Setting the minimum direct gap of Mg2ZrTiS6 (R3) by adjusting the strain along [11-20] under uniaxial stress

This search targets a minimum direct gap of 1.24 eV (within 0.01 eV) for Mg2ZrTiS6 (R3) by varying the strain along [11-20] under uniaxial stress. All runs use PBE in GPAW. Only the settings -3, -2, -1 and 0 % could be computed, so the answer has to be chosen from among them.

A first calculation at 0 % results in 1.38 eV. I began at an extreme of the setting range and obtained a value above the target. That left settings on one side only, and I continued with -2 %, which yielded 1.29 eV. Drawing a straight line through the two most recent results, I place the target at about -3.1 %. The calculation at -3 %, the closest setting available, yields 1.24 eV. This matches the target of 1.24 eV within the tolerance, so I stopped the search after three runs.

The table below lists all runs described above, in the order in which I performed them.

| strain (%) | minimum direct gap (eV) |
|---|---|
| 0 | 1.38 |
| -2 | 1.29 |
| -3 | 1.24 |